### Determination of the strain along [0001] under uniaxial stress at which InP (wurtzite) attains a target volume per atom

The aim was to find the strain along [0001] under uniaxial stress for which the volume per atom of InP (wurtzite) equals 26.92 Å³ to within 0.03 Å³. To this end, GFN1-xTB calculations were run with tblite 0.8.0. Runs are available at 0, +1.2, +2.4 and +3.6 % only.

The search was started at 0 %. The result was 26.71 Å³. A value that is too low has been obtained up to this point. Since stretching a crystal usually gives it more volume, the setting +1.2 % is selected next, and the result is 26.86 Å³. The last step went in the right direction but not far enough. The next run was therefore made further on, at +3.6 %, and gave 27.15 Å³. As the results at +1.2 % and +3.6 % enclose the target, a run at +2.4 % was carried out next. The result was 27.00 Å³. Between +1.2 % and +2.4 %, which are neighbours among the available settings, the target of 26.92 Å³ is passed, but neither of their results falls within the tolerance. The result closest to the target is that of +1.2 %, with 26.86 Å³. By a straight line between the two results, the target would be reached at about +1.7 %.